# Adjusting biaxial strain in the (001) plane to reach a specified band gap in MnHgTe2 (P-4m2)

Which biaxial strain in the (001) plane gives MnHgTe2 (P-4m2) a band gap of 0.64 eV, to within 0.01 eV? This is determined by calculations with PBE in Quantum ESPRESSO. The available settings are -1.5, -0.75, 0, +0.75 and +1.5 %, and runs at any other setting are not possible.

The first run, at +1.5 %, gives 0.57 eV. Because the first run sat at the edge of the range and its value was too low, the search can only move in one direction. +0.75 % is next and yields 0.61 eV. The last two results, joined by a straight line, reach the target at about +0.19 %. At 0 %, the nearest available setting, the result is 0.64 eV. This is within the tolerance, and the search ends after three runs.